**Matching the density of HgCdSe2 (Pmn2_1) to a target value through the share of Hg replaced by Zn**

At which share of Hg replaced by Zn does the density of HgCdSe2 (Pmn2_1) come to 6.434 g/cm³, within 0.060 g/cm³? This is determined with PBE in the unnamed plane-wave code. No settings other than 0, 25, 50, 75 and 100 % were considered in the runs.

The first calculation, at 75 %, results in 5.608 g/cm³. With the value too low and only one run available, the direction is unknown. A second run is therefore made at 50 %, giving 5.922 g/cm³. From the last two runs, a straight line suggests about 9 %. The closest setting available is 0 %, which yields 6.469 g/cm³. The target is thus met within the tolerance after three runs.

The runs are summarised in the following table, in the order in which they were carried out.

```
share replaced (%)  density (g/cm³)
75                            5.608
50                            5.922
0                             6.469
```